This entry tracks a search over biaxial strain in the (001) plane for Ga6PN5 (Cm). The target is a mean nearest-neighbour distance of 2.003 Å within 0.001 Å, and each run uses PET-MAD-S 1.6 in UPET. We can run at 0, +1, +2 and +3 %, with nothing in between.

Starting point 0 % yields 1.982 Å. Result too low at this point. It is known that stretching a crystal usually moves its atoms apart. Following that, +1 % was tried and gave 1.989 Å. From the last two runs, a linear estimate gives roughly +3.0 %. The closest setting that can be run is +3 %, and it yields 2.003 Å. Close enough to 2.003 Å. Done after three runs.